Searching crystals that contain titanium for a target mean nearest-neighbour distance

The search covers 12 crystals that contain titanium and seeks a mean nearest-neighbour distance of 2.02 Å, within 0.03 Å. The mean nearest-neighbour distance of each candidate is calculated separately with PBE in VASP 6.6.1.

The candidates and their known mean atomic mass are listed in the table below.

| candidate | mean atomic mass (u) |
|---|---|
| TiAl3Ir2 (P-3m1) | 85.5 |
| ZrTiSnPbO6 (Pmm2) | 56.1 |
| TiNiRuW (F-43m) | 97.9 |
| TiTaNbC3 (P3m1) | 59.6 |
| NaLaTi2O6 (Imm2) | 35.4 |
| TiNbN2 (R-3m) | 42.2 |
| La2MgTiO6 (P2_1/c) | 44.6 |
| TiCo6Si3Ge3 (P3m1) | 54.1 |
| TiTaAl9Mo (Fmm2) | 47.3 |
| TiGeO4 (P2_1/c) | 30.7 |
| Ti4Al4NiCu3 (Pm) | 45.7 |
| TiO2 (Pbcn) | 26.6 |

The choice of candidates is guided by earlier results for crystals that contain titanium, in which a higher mean atomic mass mostly coincides with a larger mean nearest-neighbour distance. The calculation for TiGeO4, taken first, yields 1.92 Å. Because the result is too low, NaLaTi2O6 is calculated next. Its mean atomic mass of 35.4 u is higher, and it yields 2.03 Å. This is the crystal that was looked for, and the search ends.